Which strain along [0001] under uniaxial stress gives ScInN2 (R-3m) a mean nearest-neighbour distance of 2.275 Å? A deviation of up to 0.001 Å is accepted. The mean nearest-neighbour distance is calculated with PET-MAD-S 1.6 in UPET. The available settings are -1.5, 0, +1.5 and +3 %. No others can be computed.

A first calculation at 0 % gives 2.269 Å.
Current value: too low. Because stretching a crystal usually moves its atoms apart, we move to +1.5 %. Result: 2.275 Å.
That is within the tolerance, so no further run is needed. Total: two runs.